Runs with PET-OMAD-S in UPET 0.3.1 are used to find the pressure at which Au (fcc) reaches a Young's modulus of 84 GPa. A deviation of up to 2 GPa is accepted. Calculations are available only at 0, 3, 6 and 12 GPa.

The first run is at 0 GPa. It gives 51 GPa. A value that is too low came from the first run. That run used a setting at the end of the range. The remaining candidates all lie on one side. 6 GPa comes next. The result is 70 GPa.

The straight line through the last two points gives 10.4 GPa. The nearest possible setting is 12 GPa. There the value is 85 GPa. The tolerance is met. The search took three runs in total.